Search over biaxial strain in the (0001) plane for a prescribed volume per atom of TaCu (R-3m)

The biaxial strain in the (0001) plane is varied until the volume per atom of TaCu (R-3m) equals 15.396 Å³ to within 0.020 Å³. Each run is a calculation with PET-MAD-S 1.6 in UPET 0.3.1. The set of admissible settings is restricted to 0, +0.75, +1.5 and +2.25 %.

At 0 %, the starting point, the calculation returns 15.221 Å³. The present value is too low. As stretching a crystal usually gives it more volume, the appropriate next setting is +1.5 %. The calculation at this setting gives 15.575 Å³.

The straight line through the two latest results crosses the target at about +0.74 %. Accordingly, the next run is made at +0.75 %, the closest available setting. It gives 15.405 Å³. The deviation from 15.396 Å³ is within the tolerance. The search is therefore complete after three runs.